### Finding the biaxial strain in the (0001) plane that gives GeTe (R3m) its wanted volume per atom

The aim is to find the biaxial strain in the (0001) plane at which GeTe (R3m) attains a volume per atom of 27.42 Å³, to within 0.05 Å³. Calculations with r2SCAN in GPAW provide the answer. Runs are available at -2, -1, 0, +1 and +2 % and at no other settings.

Starting at 0 %, we find 27.68 Å³.
The current result is too high, and stretching a crystal usually gives it more volume. The next run therefore uses -2 % and yields 27.25 Å³.
A linear estimate places the target at about -1.2 %. Taking the nearest available setting, -1 %, we obtain 27.45 Å³.
The value now falls within the tolerance, which ends the search after three runs.